We look for the biaxial strain in the (010) plane that brings the density of ZrO2 (P2_1/c) to 5.73 g/cm³, to within 0.01 g/cm³, with rigid-ion Morse calculations run in LAMMPS 22 Jul 2025. Runs can be done only at -1.6, -0.8, 0, +0.8 and +1.6 %.

A first calculation at −1.6 % yields 5.91 g/cm³.
The current result is too high. Because stretching a crystal usually lowers its density, the step goes to 0 %. It gives 5.78 g/cm³.
The linear estimate from the last two runs is about +0.62 %, so the next run is at +0.8 %, the closest available setting: 5.73 g/cm³.
The result is close enough to 5.73 g/cm³, and the search ends here.